# Screening crystals that contain boron by minimum direct gap

In this exercise, the minimum direct gap of 8 crystals that contain boron is calculated one at a time with PBE in GPAW until one comes within 0.2 eV of 1.1 eV. From earlier calculations, the mean nearest-neighbour distance is already known for each candidate:

```
candidate,mean nearest-neighbour distance (Å)
BaBPF10 (P-62m),1.6317
NbBO4 (I4_1/amd),1.5750
B5P3N2 (Imm2),1.7203
KBH4 (F-43m),1.4920
AlInB2N4 (Pm),1.6226
Al2BAsP2 (I-4m2),2.2492
NaBS2 (R3m),2.0589
B3BiO6 (C2),1.4573
```

For crystals that contain boron, the mean nearest-neighbour distance and the minimum direct gap mostly move in opposite directions in earlier results, with a larger mean nearest-neighbour distance going with a smaller minimum direct gap. The choice below follows this.

1. The first candidate is NaBS2, with a minimum direct gap of 0.6 eV.
2. That is too low, so the next candidate should have a smaller mean nearest-neighbour distance: BaBPF10, with 1.6317 Å. It gives 7.2 eV.
3. Since the result is too high, we pick a crystal with a larger mean nearest-neighbour distance, namely B5P3N2 (1.7203 Å), and get 0.7 eV.

After three runs, the search stops without a match. The results so far and the rule behind the search say that the wanted crystal should have a mean nearest-neighbour distance between 1.6317 Å and 1.7203 Å. None of the untried candidates falls in that range. The closest result was that of B5P3N2, with 0.7 eV.